For HfSn2S6 (single layer), we vary the biaxial strain in its plane until the mean nearest-neighbour distance matches 2.6151 Å to within 0.0020 Å, calculated with PET-OMat-S in UPET. Runs can be carried out only at 0, +1.2, +2.4 and +4.8 %, with no intermediate settings.

The search begins at 0 %, with a result of 2.5753 Å. The value obtained so far is too low. It is known that stretching a crystal usually moves its atoms apart, so the search moves to +2.4 % and obtains 2.5965 Å.

From a straight line through the last two runs, the target lies near +4.5 %. Running at the nearest setting, +4.8 %, yields 2.6165 Å. No further adjustment is required, as this result meets the tolerance.